Aim: find the biaxial strain in the (0001) plane at which GaN (wurtzite) has a volume per atom of 11.938 Å³, within 0.030 Å³. Calculations with PBE in VASP. Settings that can be run are limited to 0, +1, +2 and +3 %.

The first calculation, at 0 %, yields 11.765 Å³. So far the value is too low. The next run uses +1 %, chosen because stretching a crystal usually gives it more volume. It gives 11.949 Å³. The target was 11.938 Å³, and this result is within tolerance. Done.